The aim is to find the pressure at which the maximum zone-centre phonon frequency without LO shift of S (P3_221) reaches 449.97 cm⁻¹, within 2.00 cm⁻¹, using PBE+D3(BJ) calculations in VASP. At present, the calculations can be carried out at 0, 1.5, 3 and 4.5 GPa only.

Starting at 0 GPa, the calculation gives 464.14 cm⁻¹. Starting from an end setting gave a result that is too high. The search therefore proceeds in the one direction left open, to 3 GPa, where the result is 436.12 cm⁻¹. Following a linear estimate from the last two results, the target lies near 1.5 GPa, so the next run is at 1.5 GPa. It gives 448.73 cm⁻¹. Being within the tolerance, this result concludes the search.